We searched 11 crystals of space group P2/m that contain sulfur for a Debye temperature of 175.54 K within 8.00 K, running MACE-MPA-0 in MACE on one candidate at a time. From earlier calculations, the candidates had the following values of mean nearest-neighbour distance:

```
candidate	mean nearest-neighbour distance (Å)
Zn4Te2SeS	2.689
PdPtS2	2.343
FeNiS4	2.219
Pb4TeSeS2	3.059
Ge2Sn4Se3S3	2.882
Ge4Te2SeS	2.834
Sn4Te2SeS	3.034
KYSO	2.578
Pb4TeSeSO	2.749
Sn4Pb2Se3S3	2.990
NaV2S4	2.443
```

Among crystals of space group P2/m that contain sulfur, earlier results had shown that the Debye temperature was mostly lower where the mean nearest-neighbour distance was larger. We used this to pick candidates.

The search began with Ge2Sn4Se3S3, at 238.62 K. To bring the value down, we picked Sn4Te2SeS, with a larger mean nearest-neighbour distance of 3.034 Å, and obtained 199.12 K. This was too high, so the next candidate had a larger mean nearest-neighbour distance: Pb4TeSeS2, at 3.059 Å. It gave 180.85 K. This was the crystal being looked for, and the search ended there.